The question is which biaxial strain in the (0001) plane gives HfB2 (P6/mmm) a mean nearest-neighbour distance of 2.083 Å, within a tolerance of 0.002 Å. Each step is a calculation with PW91, carried out in GPAW. Because runs can only be performed at 0, +0.8, +1.6 and +2.4 %, the question comes down to choosing among these settings.

The search begins at 0 %, where the result is 2.050 Å. It is known that stretching a crystal usually moves its atoms apart. Since the value found so far is too low, the search shifts accordingly to +0.8 %, where the result is 2.061 Å. A linear estimate from the last two runs points to roughly +2.40 %, so the next run uses the nearest available setting, +2.4 %, and yields 2.084 Å. That falls inside the tolerance, which brings the search to a close.